Goal: a transverse strain of 0.13 % (tolerance 0.01 %) for BaNb3O6 (R3m), by adjusting the strain along [0001] under uniaxial stress. Method: PBEsol in the unnamed code. In this setup, runs are possible only at -1, -0.5, +0.5 and +1 %.

At +1 %, the first result was -0.12 %. At this point the result is too low. I know that a crystal that is stretched in one direction usually shrinks across it, so the next setting to try is +0.5 %. It gave -0.05 %. From a straight line through the last two runs I expected the target near -0.79 %. The run at -1 %, the nearest setting, gave 0.13 %. With 0.13 % at -1 %, the target of 0.13 % is met after three runs.